**Identification of a crystal with the required formation energy among crystals of four elements**

From 11 crystals of four elements, a crystal with a formation energy of -1.577 eV/atom, within 0.090 eV/atom, is to be found. Candidates are calculated singly with MACE-MPA-0 in MACE. For each candidate, the volume per atom from previous calculations is shown in the table below.

| candidate | structure | volume per atom (Å³) |
|---|---|---|
| TaSbN2O | Fmmm | 13.239 |
| Y2ScTaO7 | Cmmm | 13.402 |
| Ni3CuAg2Sn2 | Pm | 15.165 |
| Zr2SiSnO8 | Amm2 | 11.305 |
| YSc2AlN4 | R-3m | 11.562 |
| Cd6TeSeS4 | C222 | 28.469 |
| HfTi3Al2C2 | P3m1 | 14.601 |
| Li2YScS4 | C2/m | 19.267 |
| HfTi6C2N5 | R3m | 10.093 |
| ZrSi2GeO8 | I-42m | 10.266 |
| RhIr3Sb4Se4 | R3 | 20.379 |

For crystals of four elements, earlier calculations indicate that the formation energy is mostly higher where the volume per atom is larger. Candidates are selected with this in mind.

RhIr3Sb4Se4 is calculated first, giving -0.481 eV/atom.

Too high. A smaller volume per atom is chosen next, that of HfTi3Al2C2 (14.601 Å³), which yields -0.707 eV/atom.

This is too high, so a crystal with a smaller volume per atom is taken next: HfTi6C2N5, with 10.093 Å³. It gives -1.533 eV/atom.

With three runs made in total, this crystal is identified as the one sought.